At which biaxial strain in the (001) plane does the mean nearest-neighbour distance of Mg2CdO3 (Immm) come to 2.1292 Å, within 0.0030 Å? Calculations with PBEsol in VASP 6.6.1 answer this. Keep in mind that calculations are possible at -3, -1.5, 0, +1.5 and +3 % only.

A first calculation at 0 % yields 2.1149 Å. So far the result is too low, and it is known that stretching a crystal usually moves its atoms apart. The search therefore continues with +3 % and obtains 2.1446 Å.

The last two runs, joined by a straight line, point to about +1.4 %. At +1.5 %, the nearest setting available, the result is 2.1292 Å. The target of 2.1292 Å is now met within the tolerance, and the search is complete.